Task: find the biaxial strain in the (0001) plane at which SiGe3O8 (R-3) has a band gap of 1.38 eV (tolerance 0.04 eV). Calculations are run with rev-vdW-DF2 in CP2K. The crystal structures had been relaxed beforehand with PBEsol. Runs are possible only at the following settings: -2.4, -1.2, 0, +1.2 and +2.4 %.

Starting at −2.4 %, a value of 1.87 eV is found. 0 % was chosen next, because the first run, made at one end of the range, had given a value that was too high and left settings on only one side. It gave 1.57 eV.

The last two runs, joined by a straight line, put the target near +1.5 %. At +1.2 %, the nearest available setting, 1.36 eV is obtained. This falls within the tolerance, so no further settings were tried.

The runs described above are tabulated below in order of execution.

```
strain (%)  band gap (eV)
−2.4                 1.87
0                    1.57
1.2                  1.36
```